Using PBE+D3(BJ) in SIESTA, we search for the biaxial strain in the (0001) plane that gives Cd2HgSeS2 (P3m1) a volume per atom of 26.935 Å³, within 0.030 Å³. Calculations were possible only at -0.8, 0, +0.8 and +1.6 %.

Our first run is at +1.6 %, and it comes out at 27.154 Å³.

The value so far is too high. Since stretching a crystal usually gives it more volume, the next setting should lie on the side that corrects this, so we try 0 %, which gives 26.740 Å³.

Going by a straight line through the last two runs, the target lies at about +0.75 %. So the next run is at +0.8 %, the nearest possible setting, which gives 26.946 Å³.

That is close enough to the target of 26.935 Å³, and the search stops after three runs.

For reference, every run from this section is collected in the following table, in the order it was carried out.

| strain (%) | volume per atom (Å³) |
|---|---|
| 1.6 | 27.154 |
| 0 | 26.740 |
| 0.8 | 26.946 |